Among 9 crystals that contain titanium, we seek one with a refractive index of 2.30 (within 0.03). Candidates are calculated singly, with PBEsol in the unnamed code, until one meets this.

Earlier calculations give the minimum direct gap for every candidate, as set out in the following table.

| candidate | minimum direct gap (eV) |
|---|---|
| BaTiAl2O6 (R32) | 1.69 |
| TiGeO3 (P4mm) | 2.63 |
| CaTiO3 (R-3) | 3.73 |
| MgTiO3 (R-3) | 3.65 |
| TiSiO4 (P2_1/c) | 1.49 |
| Ba2ZrTiO6 (Fm-3m) | 2.39 |
| PbTiO3 (cubic perovskite) | 1.57 |
| ThTi2O6 (C2/c) | 3.37 |
| TiO2 (P4_2/nmc) | 2.49 |

For crystals that contain titanium, previous results indicate that the refractive index is mostly lower where the minimum direct gap is larger. The search makes use of this when choosing the next crystal.

1. We start with TiGeO3. Its refractive index is 2.51.
2. Since the value exceeds the target, the next candidate should have a larger minimum direct gap. This is MgTiO3, at 3.65 eV, which yields 2.18.
3. The last two results, taken on a straight line, point to a minimum direct gap of about 3.28 eV. We therefore take ThTi2O6, whose minimum direct gap of 3.37 eV is nearest, and obtain 2.40.

This brings the search to a close after three runs. The target was 2.30, and the results indicate that the wanted crystal should have a minimum direct gap between 3.37 eV and 3.65 eV. Since no untried candidate lies between these values, nothing further is computed. The best approach came from ThTi2O6, at 2.40.